## ZrTi4Nb3N8 (R3m): mean nearest-neighbour distance against pressure

Which pressure gives ZrTi4Nb3N8 (R3m) a mean nearest-neighbour distance of 2.112 Å, to within 0.002 Å? Calculations with LDA in the unnamed code are used to find out. Consider only 0, 5, 10 and 20 GPa, since runs at any other setting are not possible here.

A first calculation at 0 GPa gives 2.123 Å.

With the value too high, the next setting is chosen on the side indicated by the fact that pressure usually brings the atoms closer together. This is 10 GPa, and the result is 2.102 Å.

Drawing a straight line through the last two results puts the target near 5.2 GPa. The closest setting available is 5 GPa. It gives 2.112 Å.

This lies within the tolerance, and the search ends.